## Target band gap for MoSeS (P-3m1): search over number of layers

At which number of layers does the band gap of MoSeS (P-3m1) come to 1.234 eV, within 0.030 eV? Calculations with HSE06@PBE in GPAW 26.7.0 are used to answer this. The geometries used here had been relaxed with PBE+D3(BJ). Calculations are available only at the following settings: 1, 2, 3 and 5 layers.

At 1 layer, the first run yields 2.263 eV. The first run used the extreme setting at one end of the available range, and its value was already too high. Only settings on one side of it could therefore bring the value down, and the next run used 2 layers, which gave 1.713 eV.

Moving further in the same direction, the next run at 3 layers gives 1.233 eV, since the last step was not sufficient. This meets the target within the tolerance. In total, three runs were needed.